**A crystal with a target minimum direct gap among films that contain oxygen**

This section asks which of 9 films that contain oxygen reaches a minimum direct gap of 3.793 eV, to within 0.100 eV. Candidates are calculated one by one with r2SCAN+D4 in the unnamed plane-wave code.

For each candidate, the mean nearest-neighbour distance is available from earlier calculations. The table that follows gives these values.

| candidate | crystal structure | film | mean nearest-neighbour distance (Å) |
|---|---|---|---|
| MgO(11-20) | wurtzite | 9.9 Å | 1.93 |
| LaCuO2(10-10) | R-3m | 6.7 Å | 1.88 |
| MgZnO2(110) | P4/mmm | 12.7 Å | 2.11 |
| In2O3(0001) | R-3c | 7.3 Å | 2.06 |
| Sr3SiO(001) | Pnma | 3.5 Å | 2.57 |
| KAg2AsO4(100) | I-42m | 5.9 Å | 1.95 |
| LaBiTeO2(100) | I4mm | 6.1 Å | 2.45 |
| Mg3ZnO4(110) | P4/mmm | 6.3 Å | 2.09 |
| Li3Al2GaO6(010) | C2/m | 8.5 Å | 1.88 |

Among films that contain oxygen, a larger mean nearest-neighbour distance mostly goes with a smaller minimum direct gap, as earlier results show. The search uses this to choose the next candidate.

The first candidate, Li3Al2GaO6(010), gives 4.111 eV.

Since the result lies above the target, a crystal with a larger mean nearest-neighbour distance is taken next: MgO(11-20), at 1.93 Å, which gives 3.799 eV.

The result meets the target of 3.793 eV within the tolerance. This crystal is the one sought, and the search ends after two runs.